Calculations with modified Tersoff in LAMMPS 22 Jul 2025 are used to locate the biaxial strain in the (111) plane at which the density of Si (diamond) equals 2.37 g/cm³ to within 0.01 g/cm³. Runs are available only at -1.5, 0, +1.5 and +3 %.

The search starts at 0 %, where the value is 2.33 g/cm³. Because stretching a crystal usually lowers its density, a value that is too low calls for a move toward -1.5 %. That run gives 2.39 g/cm³. No setting meets the target. The neighbours -1.5 % and 0 % bracket 2.37 g/cm³ without either falling within the tolerance. -1.5 % comes closest, at 2.39 g/cm³, and linear interpolation places the target near -1.0 %.